# A target volume per atom among crystals that contain cobalt

Target: a volume per atom of 17.7 Å³, within 0.2 Å³, among 10 crystals that contain cobalt. Candidates were calculated one by one with PET-OMat-S in UPET 0.3.1. Each candidate's mean atomic mass, already known, is given below.

<table>
<tr><th>candidate</th><th>mean atomic mass (u)</th></tr>
<tr><td>V3Co2NiSi3 (P3m1)</td><td>46.0</td></tr>
<tr><td>CoNiCuAgSn4 (Pm)</td><td>95.5</td></tr>
<tr><td>In2CoCu (Heusler)</td><td>88.0</td></tr>
<tr><td>LaCo2Ge2 (I4/mmm)</td><td>80.4</td></tr>
<tr><td>FeCo4Ni3 (P-4m2)</td><td>58.5</td></tr>
<tr><td>CoNi2W2Si4 (P3m1)</td><td>72.9</td></tr>
<tr><td>CoPtW6 (Pm-3)</td><td>169.6</td></tr>
<tr><td>Co2Mo (cubic Laves)</td><td>71.3</td></tr>
<tr><td>TiCo8Mo3 (P-4m2)</td><td>67.3</td></tr>
<tr><td>CoCuAg4Sn2 (Pm)</td><td>98.9</td></tr>
</table>

Earlier results for crystals that contain cobalt suggest that the volume per atom is mostly larger where the mean atomic mass is higher, and the search uses this as a guide. Starting with In2CoCu, we obtain 16.1 Å³. The value is too low, so the next candidate, CoCuAg4Sn2, has a higher mean atomic mass (98.9 u). It yields 17.6 Å³. This crystal matches the target of 17.7 Å³, and the search stops.